### Candidates among crystals of space group P1 that contain oxygen for a set mean nearest-neighbour distance

Among 11 crystals of space group P1 that contain oxygen, we look for one with a mean nearest-neighbour distance of 2.043 Å ± 0.010 Å. Candidates are calculated one by one with PBEsol in VASP. The mean atomic mass of each candidate is already known:

| candidate | mean atomic mass (u) |
|---|---|
| Hf2TiNbO8 | 52 |
| ZrTiSi2N4O2 | 28 |
| Li4Ge3SnN4O4 | 30 |
| LaYSiGeO7 | 40 |
| Al3GaPb2O8 | 50 |
| LaScTaNbO8 | 49 |
| HfSiGeO6 | 42 |
| Rb2ZnCdH4I6O2 | 72 |
| Y2TaNbO8 | 48 |
| SiGeO4 | 27 |
| Li4C2S5O | 19 |

Earlier calculations on crystals of space group P1 that contain oxygen show mean atomic masses and mean nearest-neighbour distances rising mostly together: a higher mean atomic mass tends to come with a larger mean nearest-neighbour distance. The search relies on this.

The search starts with ZrTiSi2N4O2, which yields 1.717 Å.

Since the value falls short of the target, we pick Rb2ZnCdH4I6O2, with a higher mean atomic mass of 72 u. Its result is 2.045 Å.

That matches the target of 2.043 Å, and the search among the crystals stops here.